Which of 15 crystals that contain phosphorus has an elastic constant C33 of 86.13 GPa, within 7.00 GPa? To answer this, the elastic constant C33 is calculated for one candidate at a time with PBEsol in VASP 6.6.1.

For each candidate, the volume per atom is already known from previous calculations and is tabulated below.

| candidate | volume per atom (Å³) |
|---|---|
| Al3BAs2P2 (P3m1) | 19.4 |
| Al2AsP (R3m) | 21.7 |
| Al3SbAsP (P3m1) | 24.1 |
| Al2GaAsP2 (P3m1) | 21.1 |
| Al2Ga2InP5 (R3m) | 21.3 |
| Al2Ga2Sb3P (P-4m2) | 26.7 |
| Ga2BP3 (P3m1) | 17.2 |
| AlB2SbP2 (P3m1) | 16.6 |
| Al4AsP3 (P3m1) | 21.1 |
| Al2GaSbP2 (P3m1) | 23.0 |
| AlGa2InP4 (P-4m2) | 21.4 |
| Ga2InSb2P (I-4m2) | 27.4 |
| InBP2 (P3m1) | 17.7 |
| Mg3AsP (P-3m1) | 20.1 |
| Ga2InP3 (I-4m2) | 21.8 |

Among crystals that contain phosphorus, a larger volume per atom has mostly gone with a lower elastic constant C33 in earlier results, and the choice of candidates is guided by this. The search starts with Mg3AsP, which gives 98.67 GPa. The value is too high. A crystal with a larger volume per atom is taken next, Al2GaAsP2 (21.1 Å³), and gives 160.55 GPa. This goes against the rule of thumb: Al2GaAsP2 lies further from the target, showing that volume per atom is not the whole story. The search goes on. Since the result exceeds the target, Al3SbAsP is chosen next for its larger volume per atom of 24.1 Å³. Its value is 135.01 GPa. Since the result exceeds the target, Al2Ga2Sb3P is chosen next for its larger volume per atom of 26.7 Å³. Its value is 91.09 GPa. The search therefore ends here, after four runs, with this crystal as the answer.